Task: find the pressure at which the minimum direct gap of NaBr (rock salt) reaches 3.995 eV, within 0.010 eV. Calculations use LDA in FLEUR. Geometry relaxation was done with a different method, PBEsol, before these calculations. The calculations cover 0, 0.5, 1, 1.5 and 2 GPa. No other settings are available.

At 0.5 GPa, the first calculation gives 3.934 eV.

Below target. We try 0 GPa to learn which way to move. It gives 3.868 eV.

The last two points, joined by a straight line, hit the target near 0.96 GPa. Next run: 1 GPa. Result: 3.995 eV.

That meets the target of 3.995 eV within the tolerance. No further runs are needed.